Target: a density of 7.902 g/cm³, within 0.100 g/cm³, among 9 crystals of space group I4/mmm that contain nitrogen. Each candidate is calculated in turn using rev-vdW-DF2 in VASP 6.6.1.

The mean atomic mass of each candidate is already known and is listed below.

```
candidate   mean atomic mass (u)
MoN                        54.98
Na2La2NCl5                 51.51
NiPb2N2                   100.22
Nb3CN2                     53.12
CrPb2N2                    98.88
FePb2N2                    99.65
Zr3CN2                     52.28
Ti3CN2                     30.60
MnPb2N2                    99.47
```

Among crystals of space group I4/mmm that contain nitrogen, a higher mean atomic mass has mostly gone with a higher density in earlier results. The choice follows this.

The first candidate is Na2La2NCl5, with a density of 3.118 g/cm³. As the value is below the target, NiPb2N2 is chosen next for its higher mean atomic mass of 100.22 u. It yields 9.550 g/cm³. Too high, so the search moves to a lower mean atomic mass and takes CrPb2N2, with 98.88 u. The result is 8.446 g/cm³. That is too high. The next candidate has a lower mean atomic mass: MoN (54.98 u), which gives 7.898 g/cm³. The search ends with this crystal, which meets the target after four runs.